Screening of point defects in crystals that contain arsenic for a specified change in volume per atom

The task is to find which of 11 point defects in crystals that contain arsenic has a change in volume per atom of -1.97 %, to within 0.10 %. The change in volume per atom is calculated for one candidate at a time with r2SCAN+SOC in the unnamed plane-wave code.

Previous calculations provide the distance to the site's neighbours for each candidate, as follows.

| candidate | crystal structure | defect | mean distance to neighbours (Å) |
|---|---|---|---|
| InMo6As | Pm-3 | Hg-doped, cell of 32 atoms | 2.8154 |
| BaCu6As2 | P4/mmm | Ge-doped, cell of 36 atoms | 2.4391 |
| InAs | rock salt | S-doped, cell of 32 atoms | 2.8292 |
| ZnCdSn2As4 | I-4 | In-doped, cell of 40 atoms | 2.6537 |
| Ga3AlAs4 | P-4m2 | 8.33% Sn, +1% biaxial strain in the (001) plane | 2.6340 |
| Zn2Si2As3P | C2 | S-doped, cell of 32 atoms | 2.4057 |
| ZnSnAs2 | I-42d | Si-doped, cell of 32 atoms | 2.4016 |
| In2CuAsSe2 | I-4m2 | Br-doped, cell of 30 atoms | 2.9088 |
| ThSc3As4 | Pm-3m | 25% Sn | 2.8864 |
| Ga2AsP | P-4m2 | 5% Hg | 2.5354 |
| ZnGeAs2 | I-42d | Te-doped, cell of 32 atoms | 2.6787 |

The selection draws on earlier results for point defects in crystals that contain arsenic, in which a larger distance to the site's neighbours has mostly been accompanied by a larger change in volume per atom. Ga2AsP with 5% Hg was calculated first and gives 0.83 %. The value exceeds the target. We therefore moved to Si-doped ZnSnAs2, whose distance to the site's neighbours is smaller at 2.4016 Å, and obtained -1.98 %. This is the crystal sought, and the search ends after two runs.